### Matching a target minimum direct gap within crystals of space group R3

Aim: find which of 9 crystals of space group R3 has a minimum direct gap of 5.092 eV, within 0.100 eV. The minimum direct gap is calculated with revPBE in SIESTA, one candidate at a time. The structures used here come from a relaxation with PBEsol. That step came first.

The mean atomic mass is already known for each candidate:

```
candidate  mean atomic mass (u)
Hf3Si3N8                     52
Zr3Si3N8                     34
Si3Ge3N8                     30
Li2TaNbO6                    38
Al3InO6                      29
Al3BiO6                      39
ScAl3O6                      22
TaNbH2O6                     37
Na2TaNbO6                    42
```

Among crystals of space group R3, a higher mean atomic mass mostly goes with a smaller minimum direct gap, according to earlier results. We use this to choose the next candidate. Start with Li2TaNbO6. The run gives 3.502 eV. The last result is too low, so the search moves to a lower mean atomic mass. ScAl3O6 (22 u) gives 5.355 eV. The last result is too high, so the search moves to a higher mean atomic mass. Al3InO6 (29 u) gives 3.879 eV. Search ended. Based on the results so far and the search rule, the wanted crystal should have a mean atomic mass between 22 u and 29 u. No untried candidate lies in this range. The closest result was that of ScAl3O6, with 5.355 eV.